The share of Ge replaced by Si is varied for PdPtGe (Pm). The aim is a formation energy of -0.7533 eV/atom, with a tolerance of 0.0100 eV/atom. VASP computes each run with PBEsol. We can run the calculation at 0, 33.3, 66.7 and 100 %, and at no other setting.

The first run is at 66.7 %. It gives -0.6746 eV/atom. The result exceeds the target. We need a second point to see the trend. At 100 %, the value is -0.7465 eV/atom. This matches the target of -0.7533 eV/atom within the tolerance. The search ends after two runs.